Matching a target ionisation energy within a set of films that contain calcium

Among 15 films that contain calcium, one with an ionisation energy of 4.17 eV, within 0.20 eV, was searched for by calculating candidates one by one with PBE in GPAW.

The band gap of each candidate, known from earlier calculations, is listed in the following table.

| candidate | crystal structure | film | band gap (eV) |
|---|---|---|---|
| CaO(110) | rock salt | 5.1 Å | 1.399 |
| CaF2(010) | Pnma | 7.3 Å | 6.559 |
| CaCl2(110) | fluorite | 9.4 Å | 4.561 |
| CaGa2Sb2(11-20) | R-3m | 4.4 Å | 0.848 |
| SrCa2BiP(110) | P4/mmm | 9.2 Å | 0.199 |
| NaCaLaI6(11-20) | P312 | 7.9 Å | 2.477 |
| CaV2O6(010) | C2/m | 3.7 Å | 2.563 |
| CaCdF4(100) | Pmmn | 5.8 Å | 3.652 |
| CaMg2BiAs(11-20) | – | 10 Å, As at the surface | 0.676 |
| CaAl2SiPb(11-20) | P3m1 | 8.7 Å | 0.209 |
| CaTa2O6(100) | P4_2/mnm | 4.9 Å | 3.419 |
| CaCN2(11-20) | R-3m | 3.7 Å | 3.467 |
| CaCd2P2(11-20) | P-3m1 | 4.3 Å | 1.139 |
| CaAl2InAs(11-20) | P3m1 | 4.4 Å | 0.572 |
| CaAl2Ge2(11-20) | P-3m1 | 8.4 Å | 0.351 |

Guided by earlier results for films that contain calcium, candidates were chosen on the basis that a larger band gap mostly goes with a higher ionisation energy among them.

Starting with CaCN2(11-20), we obtain an ionisation energy of 5.41 eV. With the value above the target, we turned to NaCaLaI6(11-20), whose band gap is smaller at 2.477 eV, giving 6.35 eV. The result for NaCaLaI6(11-20) moved away from the target, contrary to the rule of thumb, so the band gap is evidently not the only factor. The search continues. Next, SrCa2BiP(110) was chosen for its smaller band gap of 0.199 eV, since the previous value was too high. It yields 3.57 eV. Assuming a linear relation between the last two points, the target corresponds to a band gap of roughly 0.691 eV. Among the candidates left, CaMg2BiAs(11-20) is closest at 0.676 eV, and it yields 3.89 eV. From the last two results, a straight line meets the target at a band gap of roughly 1.093 eV. Among those left, CaCd2P2(11-20) is nearest with 1.139 eV, and its result is 4.69 eV. Following the linear estimate of about 0.838 eV for the band gap, the next candidate was CaGa2Sb2(11-20) (0.848 eV), which yields 4.29 eV. No other candidates were needed, because this crystal meets the target of 4.17 eV within the tolerance.